**Searching crystals that contain gallium for a target minimum direct gap**

One at a time, 14 crystals that contain gallium are calculated with PBE in GPAW until one reaches a minimum direct gap of 2.122 eV, within 0.200 eV. The geometries used here were relaxed with PBEsol in an earlier step. For guidance, the mean atomic mass of each candidate is given here.

<table>
<tr><th>candidate</th><th>mean atomic mass (u)</th></tr>
<tr><td>AlGaIn4N6 (P3m1)</td><td>53</td></tr>
<tr><td>AlGa2P3 (Imm2)</td><td>43</td></tr>
<tr><td>Al3Ga3As2N4 (Cm)</td><td>41</td></tr>
<tr><td>AlGa2In3P6 (C222)</td><td>58</td></tr>
<tr><td>Al2GaInSe6 (R3)</td><td>71</td></tr>
<tr><td>Sc2Ga3In3O12 (R3)</td><td>42</td></tr>
<tr><td>GaAgSeS (Cc)</td><td>72</td></tr>
<tr><td>GaAl3N4 (P3m1)</td><td>26</td></tr>
<tr><td>Al2GaN3 (P-3m1)</td><td>28</td></tr>
<tr><td>GaInP2 (Cm)</td><td>62</td></tr>
<tr><td>Zr2GaTlO6 (Amm2)</td><td>55</td></tr>
<tr><td>GaInAsP (Pmm2)</td><td>73</td></tr>
<tr><td>GaIn2As2P (Cm)</td><td>80</td></tr>
<tr><td>GaPO4 (C222_1)</td><td>27</td></tr>
</table>

Among crystals that contain gallium, earlier results link a higher mean atomic mass to a smaller minimum direct gap in most cases. The search uses this. The search starts with AlGa2In3P6, which gives 1.262 eV. A lower mean atomic mass should raise the result, so AlGa2P3 (43 u) follows and gives 2.058 eV. This is the crystal the search was looking for.